We want to find the pressure at which ZnHgS2 (R3m) has a volume per atom of 20.9 Å³, within 0.1 Å³. The runs are done with Stillinger-Weber in LAMMPS 22 Jul 2025. Keep in mind that calculations are available only at 0, 2, 4 and 6 GPa, so the answer has to be one of these settings.

The first run, at 0 GPa, gives 22.3 Å³. So far the result is too high. Recall that pressure lowers the volume per atom. Following that, we try 4 GPa next and obtain 21.4 Å³. Drawing a straight line through the last two results, we expect the target at about 6.2 GPa. The nearest setting we can use is 6 GPa, and it gives 21.0 Å³. The result lies within the tolerance, and we are done.

Below, the runs described above are listed in the order in which they were carried out.

\begin{tabular}{lr}
\hline
pressure (GPa) & volume per atom (Å³) \\
\hline
0 & 22.3 \\
4 & 21.4 \\
6 & 21.0 \\
\hline
\end{tabular}